Finding the share of Ni replaced by Pd that gives NiPtSi2 (Pm) a chosen formation energy

For NiPtSi2 (Pm), we look for the share of Ni replaced by Pd that gives a formation energy of -0.5783 eV/atom (within 0.0020 eV/atom). Calculations with PET-OMat-S in UPET will tell us. We can only run the calculation at a fixed set of settings. These are 0, 25, 50, 75 and 100 %.

The first run is at 75 %. It gives -0.5897 eV/atom. We are too low, and one point says nothing about the slope. Next we run at 50 %, and get -0.5792 eV/atom. That is within the tolerance, so the search ends.